## Crystals that contain fluorine screened for a target volume per atom

One candidate at a time, rev-vdW-DF2 calculations in VASP 6.6.1 are used to find which of 11 crystals that contain fluorine reaches a volume per atom of 19.1 Å³, to within 0.3 Å³. The candidates are listed with their known mean atomic masses:

\begin{tabular}{lrr}
\hline
candidate & structure & mean atomic mass (u) \\
\hline
ZnPb2F6 & Immm & 66 \\
CuF & I4/mmm & 41 \\
CuBiNF & P3m1 & 76 \\
TiAs2O6F2 & P-3m1 & 30 \\
MnSiF6 & P4/mmm & 25 \\
NiSb2F12 & P-1 & 35 \\
WBiF & P-6m2 & 137 \\
GeF2 & Pnma & 37 \\
TiN2O6F2 & P-3m1 & 19 \\
SnPbNF & Pmm2 & 90 \\
NaScH2F2 & R3m & 18 \\
\hline
\end{tabular}

For crystals that contain fluorine, a higher mean atomic mass has mostly been found together with a larger volume per atom in earlier results. The next candidate was selected on this basis.

The search begins with GeF2, which gives 16.0 Å³.

Too low. Next is CuBiNF, whose mean atomic mass is higher (76 u). Result: 17.0 Å³.

This is too low, so a crystal with a higher mean atomic mass is taken next: SnPbNF, with 90 u. It gives 18.9 Å³.

This result meets the target of 19.1 Å³, so the crystal sought has been found, after three runs.